Which biaxial strain in the (0001) plane brings the mean nearest-neighbour distance of Ga3InTe4 (P3m1) to 2.6213 Å? We accept results within 0.0010 Å. Each run is done with GPAW 26.7.0 at the PBE+D3(BJ) level. Runs are only possible at -1.6, -0.8, 0, +0.8 and +1.6 %.

At 0 %, the first calculation gives 2.6271 Å.

The last result is too high. The relevant physics is that stretching a crystal usually moves its atoms apart. −0.8 % lies on the side this suggests. Its result is 2.6218 Å. That is close enough to 2.6213 Å. We stop after two runs.